# Identifying, among crystals of four elements, a crystal with the required effective electron mass

Which of 13 crystals of four elements attains an effective electron mass of 0.46 mₑ, within a tolerance of 0.02 mₑ? Candidates are calculated in turn, at the PBEsol level in VASP. The crystal structures had previously been relaxed with PBE.

From earlier work, the band gap is available for each of the candidates, and is collected in the following table.

```
candidate    structure  band gap (eV)
Li2NbVO6           R-3           1.27
MgZnGe2O6           R3           2.64
Ba7CaSn8O24      Pm-3m           0.42
Ba7CaHf8O24      Pm-3m           3.45
Li2ZnSnSe4         I-4           1.42
MgZnW2O8            P2           2.93
ScAl2InN4           Pm           2.07
Mg2SiGeN4           Pc           3.18
Na2TaAsO6          R-3           2.31
Cd3TeSeS          Imm2           0.32
CdPbSeS           P3m1           1.00
Zn2GeSnO6           R3           1.13
Ca2MgZn3O6          R3           1.62
```

Which candidate to try is decided with reference to crystals of four elements, for which earlier work shows that a larger band gap is mostly accompanied by a larger effective electron mass.

1. For MgZnGe2O6, the first crystal calculated, the effective electron mass is 0.26 mₑ.
2. This is too low, so a crystal with a larger band gap is taken next: Mg2SiGeN4, whose band gap is 3.18 eV. It gives 0.29 mₑ.
3. The next candidate, Ba7CaHf8O24, has a larger band gap, namely 3.45 eV, since the last result was too low. Its value is 0.47 mₑ.

As the value lies within the tolerance of the target, this crystal is the one sought, found after three runs.